The search seeks, among 12 crystals that contain sodium, one with a Debye temperature of 190.62 K to within 10.00 K, calculating each candidate in turn with PBEsol in VASP.

For each candidate the mean atomic mass is known beforehand:

| candidate | structure | mean atomic mass (u) |
|---|---|---|
| K2NaN9 | C2/m | 18.94 |
| NaSr2AsI2 | P-6m2 | 87.83 |
| Na2CdSe2 | Ibam | 63.27 |
| Na2Li | Cmcm | 17.64 |
| Na2LiN3O6 | Imm2 | 15.91 |
| Na3Y2InS6 | C2/m | 46.16 |
| KNaSe | half-Heusler | 47.02 |
| NaScS2 | R-3m | 33.02 |
| NaCoO2 | R-3m | 28.48 |
| NaAgBr2 | R-3m | 72.67 |
| NaPt2S3 | R-3m | 84.89 |
| Na2AgN | P4/mmm | 41.96 |

For crystals that contain sodium, earlier results indicate that the Debye temperature mostly falls as the mean atomic mass rises: a higher mean atomic mass usually means a lower Debye temperature. This informs the selection.

For Na3Y2InS6, the first candidate, the Debye temperature comes out as 345.33 K.

The value is too high. NaAgBr2 is calculated next, because its mean atomic mass of 72.67 u is higher. The result is 171.36 K.

A straight line through the last two results puts the target at a mean atomic mass of about 69.74 u. Of those left, Na2CdSe2 comes nearest (63.27 u) and gives 172.95 K.

Since the value is too low, KNaSe follows, with its lower mean atomic mass of 47.02 u. The result is 188.33 K.

This crystal is therefore the one sought, and the search ends.